Screening of films with (010) faces for a wanted ionisation energy

Calculations with PBE+D3 in CP2K 2026.2 are made for one candidate at a time, to find which of 9 films with (010) faces has an ionisation energy of 5.025 eV within 0.100 eV. The crystal structures had been relaxed beforehand with PBE.

Values of the band gap, obtained in earlier calculations, are given for each candidate in the following table.

```
candidate             crystal structure                     film  band gap (eV)
SiCO4(010)                           Cc                    3.9 Å          5.941
Al5Ga5In5Sb6As9(010)                  –  10 Å, Sb at the surface          0.276
KSb(010)                         P2_1/c                    7.1 Å          0.215
BaCa2F6(010)                       Immm                   11.7 Å          5.122
Ag2O3(010)                         Fdd2                    9.7 Å          0.174
CuBiTeSe(010)                    Pmc2_1                    8.7 Å          0.157
Al5Ga5In5As9P6(010)                   –   10 Å, P at the surface          0.820
GaInS3(010)                          Cm                    3.8 Å          2.220
CuSbS2(010)                        Pnma                    9.6 Å          0.717
```

For films with (010) faces, a larger band gap has mostly been found together with a higher ionisation energy. The next candidate is chosen on this basis. An ionisation energy of 6.201 eV is obtained for the first candidate, GaInS3(010). This is too high, so a crystal with a smaller band gap is taken next: CuSbS2(010), with 0.717 eV. It gives 5.037 eV. This crystal matches the target of 5.025 eV, and the search is stopped.